At which biaxial strain in the (010) plane does the volume per atom of CaZn3O4 (Amm2) reach 14.133 Å³, within 0.020 Å³? We answer this with MACE-MPA-0+D3(BJ) calculations in MACE. The settings available for the runs are -2, -1, 0, +1 and +2 %, and no others.

At 0 %, the first result is 13.912 Å³. The value so far is too low. Since stretching a crystal usually gives it more volume, we move to +2 %, which gives 14.130 Å³. With 14.130 Å³ at +2 %, the target is met. In total we needed two runs.